At which thickness of a film with (001) faces does the density of states near the Fermi level of Co2Si (Pnma) reach 1.004 states/eV per atom, within 0.006 states/eV per atom? Calculations with PBEsol in VASP 6.6.1 answer this. The available settings are 3.5, 7, 10.5 and 13.9 Å. No others can be used.

The first run, at 3.5 Å, gives 1.106 states/eV per atom.

The search started from an extreme setting. That run gave a value that was too high. All remaining settings therefore lie on one side. The next choice was 7 Å, which gave 1.075 states/eV per atom.

The direction was right, the step too short. A run at 10.5 Å goes further and gives 1.002 states/eV per atom.

The run at 10.5 Å gives 1.002 states/eV per atom, close enough to 1.004 states/eV per atom. In total, three runs were needed.